# A target band gap among films with (100) faces

Among 11 films with (100) faces, we look for one with a band gap of 0.67 eV ± 0.08 eV. Candidates are calculated one by one with PBEsol in VASP 6.6.1. Each candidate's mean nearest-neighbour distance, as found in earlier calculations, is given in the table.

| candidate | crystal structure | film | mean nearest-neighbour distance (Å) |
|---|---|---|---|
| ZrSeO(100) | P4/nmm | 3.6 Å | 2.31 |
| Ta2O5(100) | Pmmn | 7.7 Å | 1.90 |
| Ag3PS4(100) | Pmn2_1 | 7.5 Å | 2.19 |
| GaCu2BS4(100) | I-4 | 10.2 Å | 2.02 |
| FeNi(100) | Pmmn | 7.5 Å | 2.39 |
| GaSb(100) | I-4m2 | 16.3 Å | 2.80 |
| NaLiAsPN4(100) | I-4 | 12.4 Å | 1.79 |
| In2O3(100) | Pbcn | 16.0 Å | 2.12 |
| Ni3Pd2(100) | C2/m | 11.0 Å | 2.49 |
| Al2InSb3(100) | Imm2 | 8.9 Å | 2.69 |
| TaPt3(100) | Pmmn | 6.8 Å | 2.69 |

Since earlier results for films with (100) faces mostly pair a larger mean nearest-neighbour distance with a smaller band gap, the search is guided by the mean nearest-neighbour distance. The first candidate is Ag3PS4(100). Its band gap comes out as 2.10 eV. The value exceeds the target, so the choice moves to a larger mean nearest-neighbour distance. Al2InSb3(100) (2.69 Å) gives 0.71 eV. This matches the target of 0.67 eV, so this crystal is the one sought. The search ends after two runs.